Sought is the biaxial strain in the (110) plane at which BaMn2As2 (I4/mmm) has a volume per atom of 21.732 Å³, within 0.040 Å³. Calculations with PBEsol in the unnamed plane-wave code are used. The settings available for runs are limited to 0, +1, +2 and +3 %.

The calculation at +1 % yields 21.166 Å³.

It is known that stretching a crystal usually gives it more volume. With the current value too low, +2 % was therefore chosen next, and 21.461 Å³ was obtained.

From a straight line through the last two results, the target is expected at about +2.9 %. The run at +3 %, the nearest possible, gives 21.757 Å³.

With 21.757 Å³ at +3 %, the 21.732 Å³ target is reached after three runs.